Picking a crystal from the crystals of space group P3m1 that contain arsenic by its minimum optical phonon frequency

Using PET-OMat-S in UPET, I compute the minimum optical phonon frequency of one candidate after another among 12 crystals of space group P3m1 that contain arsenic until one is at 43.7 cm⁻¹ to within 3.0 cm⁻¹.

From earlier calculations I already have the bulk modulus of each candidate:

| candidate | bulk modulus (GPa) |
|---|---|
| Al2In4Sb3As3 | 45 |
| AlCo2Ag2As | 91 |
| Al2AsP | 74 |
| TiInAs2 | 53 |
| B3SbAsP | 122 |
| Al4Ga2SbAs5 | 60 |
| In2BSb2As | 48 |
| Al4In4Sb5As3 | 46 |
| Al4As3P | 69 |
| AlGaInAs3 | 57 |
| B3BiSbAs | 97 |
| Ga2BiAs | 43 |

Earlier results for crystals of space group P3m1 that contain arsenic show that those with a higher bulk modulus mostly have a higher minimum optical phonon frequency. I use this to choose the next candidate.

Starting with B3SbAsP, I get a minimum optical phonon frequency of 102.8 cm⁻¹.

That is too high, so next is a crystal with a lower bulk modulus: Al2AsP, at 74 GPa. It gives 86.4 cm⁻¹.

To bring the value down I chose Ga2BiAs, whose bulk modulus of 43 GPa is lower. Its result is 31.8 cm⁻¹.

A straight line through the last two results puts the target at a bulk modulus of about 50 GPa. Among those left, In2BSb2As comes nearest (48 GPa), and it gives 29.9 cm⁻¹.

I expected In2BSb2As to come closer, but it moved away. The bulk modulus does not tell the whole story. To bring the value up I chose AlGaInAs3, whose bulk modulus of 57 GPa is higher. Its result is 43.9 cm⁻¹.

Good enough: this crystal meets the target, and it took five runs.